Finding the biaxial strain in the (001) plane that gives BaO (rock salt) a target strain normal to the plane

Which biaxial strain in the (001) plane brings the strain normal to the plane of BaO (rock salt) to 0.27 %, within 0.06 %? The answer is sought with rigid-ion Morse in LAMMPS 22 Jul 2025. Calculations are available only at the following settings: -2.4, -1.2, +1.2 and +2.4 %.

At +2.4 %, the result is -0.58 %. The value so far is too low. Since a crystal that is stretched in a plane usually gets thinner across it, the next run moves to -1.2 %, which gives 0.30 %. The result is close enough to the target of 0.27 %, and the search stops here.